Crystals that contain aluminium: screening by band gap

Which of 16 crystals that contain aluminium has a band gap of 0.712 eV, within 0.100 eV? The band gap is calculated with vdW-DF-cx in SIESTA 5.4.2, one candidate at a time.

Earlier calculations provide the formation energy for all candidates, as shown here.

```
candidate,structure,formation energy (eV/atom)
AlCuSe2,R3m,-0.481
Ti3Al2W3C4,P3m1,-0.594
LaAl2BiO6,P4/nbm,-3.031
Sc2AlInN4,P4/mmm,-1.478
ScAl2InO6,R3,-2.942
AlCu6Ge,Pmm2,-0.100
LaYAl2Se6,R32,-1.369
KNaAl2Te4,I422,-0.784
Al2TeSe,P-3m1,-0.532
AlAuNCl,R3m,0.079
Sc4AlInN6,Cm,-1.799
ScAlIn2N4,R3m,-0.911
TaAl3,I4/mmm,-0.300
ScAlIn2N4,Cmmm,-0.853
AlCuO2,I-42d,-1.968
TaNbAl6,Cmmm,-0.364
```

Earlier results for crystals that contain aluminium show that those with a higher formation energy mostly have a smaller band gap. This trend guides the choice of candidates, and it applies only to crystals that contain aluminium.

The first candidate is Ti3Al2W3C4, with a band gap of 0.000 eV.

Too low: the search moves to a lower formation energy, choosing LaYAl2Se6 (-1.369 eV/atom). The result is 0.731 eV.

This crystal is the one that was looked for. No further candidates are checked.